**Finding the biaxial strain in its plane that gives W2Se3S (single layer) a chosen film height**

The biaxial strain in its plane is adjusted until the film height of W2Se3S (single layer) lies within 0.005 Å of 3.355 Å. Each run uses GFN1-xTB as implemented in tblite 0.8.0. The search is restricted to 0, +1.2, +2.4 and +4.8 %, since runs are possible at these settings alone.

A first calculation is made at +2.4 %. It yields 3.308 Å. This value is too low. A single run does not show which way to go, so a second run is made at +4.8 %. It gives 3.264 Å. A straight line through the last two runs reaches the target at about -0.2 %. The nearest available setting is 0 %, which gives 3.358 Å. This result lies within the tolerance, so the search ends here.

The runs described above are summarised below in chronological order.

| strain (%) | height (Å) |
|---|---|
| 2.4 | 3.308 |
| 4.8 | 3.264 |
| 0 | 3.358 |